We search 10 crystals that contain oxygen for a density of 6.67 g/cm³, within 0.20 g/cm³, calculating one candidate at a time with SevenNet-l3i5 in SevenNet 0.13.0. The known mean atomic mass of the candidates is as follows.

| candidate | structure | mean atomic mass (u) |
|---|---|---|
| SiO2 | P6_522 | 20.0 |
| BaSrRu2O6 | I-42m | 52.3 |
| CdO | rock salt | 64.2 |
| ZrTiO4 | Pmmm | 33.8 |
| YAlO3 | R-3c | 32.8 |
| HfTi2TaO8 | P-4m2 | 48.6 |
| Mg2Zn2OF6 | Pmmn | 28.1 |
| Sc3TiO6 | P-62m | 27.9 |
| MgHg7O8 | Cm | 97.3 |
| RbLaZrHfO6 | Cm | 59.0 |

Among crystals that contain oxygen, a higher mean atomic mass has mostly gone with a higher density in earlier results, and the search uses this as a guide.

A first calculation for Sc3TiO6 gives 3.23 g/cm³.

Being below the target, this calls for a higher mean atomic mass. CdO, at 64.2 u, gives 7.78 g/cm³.

From a straight line through the two latest results, the target corresponds to a mean atomic mass of roughly 55.3 u. Among the remaining crystals, BaSrRu2O6 (52.3 u) is closest. Its result is 6.65 g/cm³.

This crystal meets the target of 6.67 g/cm³ within the tolerance, and the search stops.